At which biaxial strain in the (001) plane does the mean nearest-neighbour distance of K3TaO8 (I-42m) come to 1.8475 Å, within 0.0009 Å? We answer this with r2SCAN calculations in VASP. Calculations are available only at -1.6, -0.8, 0, +0.8 and +1.6 %.

The calculation at -1.6 %, the starting point, gives 1.8343 Å.

It is known that stretching a crystal usually moves its atoms apart. As the result was too low, the search moved to 0 % and obtained 1.8470 Å.

The target of 1.8475 Å is thus met within the tolerance, and the search stops here.